We next determine the biaxial strain in the (0001) plane that gives AlCo (R-3m) a volume per atom of 12.3 Å³, within 0.1 Å³, through a series of PBEsol calculations in VASP. Runs are available at -2, -1, 0, +1 and +2 % and at no other settings.

Our first calculation was done at 0 %. It yields 11.9 Å³.

The value so far is too low. Since stretching a crystal usually gives it more volume, the next run moved to +1 %, which gave 12.1 Å³.

Following a straight line through the two most recent runs, we expect the target around +2.0 %. At +2 %, the nearest available setting, we obtain 12.3 Å³.

This meets the target of 12.3 Å³ within the tolerance, which concludes the search.